The pressure giving Zn2CdHgS4 (Cm) a lattice parameter b of 3.950 Å (within 0.005 Å) is sought. Each run uses Stillinger-Weber in LAMMPS. Runs are available only at 0, 1.5, 3 and 6 GPa.

Run 1, at 0 GPa: 3.999 Å.

Because pressure usually shortens the lattice parameters, a value that is too high calls for a step toward 1.5 GPa. Run at 1.5 GPa: 3.975 Å.

A line through the last two results gives about 3.1 GPa. Nearest setting is 3 GPa, result 3.952 Å.

The result is close enough to 3.950 Å. Search ends.

The runs so far are listed below in chronological order.

| pressure (GPa) | b (Å) |
|---|---|
| 0 | 3.999 |
| 1.5 | 3.975 |
| 3 | 3.952 |